This entry records a search among 13 sheets that contain molybdenum for a minimum direct gap of 1.8 eV, within 0.1 eV. I run r2SCAN in VASP for one candidate at a time.

Below is the mean nearest-neighbour distance of each candidate, taken from earlier calculations.

| candidate | mean nearest-neighbour distance (Å) |
|---|---|
| ReMoS4 | 2.38 |
| CdMoSO6 | 1.74 |
| W2MoS6 | 2.41 |
| WMoTe3Se | 2.63 |
| W3MoSeS7 | 2.42 |
| Mo3TeSe5 | 2.55 |
| WMoTeSe3 | 2.56 |
| CrMoO6 | 1.70 |
| V2MoO8 | 1.72 |
| Mo4Se7S | 2.49 |
| ZrMo2O8 | 1.78 |
| ZnMoTeO6 | 1.85 |
| PtMoTeSe3 | 2.51 |

Among sheets that contain molybdenum, a larger mean nearest-neighbour distance has mostly gone with a smaller minimum direct gap in earlier results, so I let that guide which candidate to try.

The first candidate is PtMoTeSe3, and its minimum direct gap comes out as 0.4 eV. To bring the value up I go to a smaller mean nearest-neighbour distance: ZnMoTeO6 at 1.85 Å gives 3.6 eV. Too high, so I move to a larger mean nearest-neighbour distance and pick Mo4Se7S (2.49 Å). The result is 1.5 eV. Drawing a straight line through the two most recent results, the target corresponds to a mean nearest-neighbour distance of roughly 2.40 Å. Of the candidates left, W2MoS6 (2.41 Å) is nearest, and its result is 1.7 eV. This is the crystal I was looking for.